**Target volume per atom for Ga3AlAs4 (Pm): search over the biaxial strain in the (001) plane**

For Ga3AlAs4 (Pm), the biaxial strain in the (001) plane is to be found at which the volume per atom comes to 22.6 Å³, with a tolerance of 0.1 Å³. The runs are done with PBEsol in GPAW. Only the settings -1, 0, +1 and +2 % can be used for the runs.

The first run is made at +2 %, and 23.7 Å³ is obtained. Because stretching a crystal usually gives it more volume, a value that is too high indicates on which side the next setting should lie. The setting +1 % was taken and yielded 23.4 Å³. The linear estimate from the last two runs is about -1.7 %. At -1 %, the closest setting available, 22.6 Å³ is obtained. Since the tolerance is satisfied, the search stops at this point, after three runs.